**Searching crystals of three elements for a chosen longitudinal speed of sound**

This entry searches 13 crystals of three elements for a longitudinal speed of sound of 5.7 km/s. A deviation of 0.1 km/s is accepted. Each candidate is calculated in turn with PBEsol in the unnamed plane-wave code.

Earlier calculations provide the volume per atom for all candidates. The table gives them.

```
candidate         structure  volume per atom (Å³)
Lu2Hf2O7              Fd-3m                  12.5
HfTiSi4                F222                  14.8
Ta2AlC                  R3m                  14.1
TiInN2               P4/nmm                  11.0
ZrWSi                  P3m1                  17.7
TiCo2O4              spinel                  10.2
Ir3Ru3W2              P-6m2                  14.1
HfWO5                Pmc2_1                  17.1
BaGa3Cu                I4mm                  20.6
BaSnO3     cubic perovskite                  14.0
Cd2SeS                 R-3m                  20.9
AlFe2Si             Heusler                  10.7
VPdPt                  Pmmm                  14.0
```

Among crystals of three elements, a larger volume per atom mostly goes with a lower longitudinal speed of sound. This rule comes from earlier results. It is used to pick the next candidate. The first candidate is TiCo2O4. Its longitudinal speed of sound comes out as 7.1 km/s. The value is too high. The search moves to a larger volume per atom. For BaSnO3, with 14.0 Å³, the result is 6.2 km/s. If the last two results are joined by a straight line, the target corresponds to a volume per atom of roughly 16.1 Å³. Among those not yet calculated, HfWO5 (17.1 Å³) is nearest, and the result is 2.5 km/s. This is below the target. The next candidate should have a smaller volume per atom. The choice is Ta2AlC (14.1 Å³), which gives 5.7 km/s. This result meets the target of 5.7 km/s. The search ends with this crystal.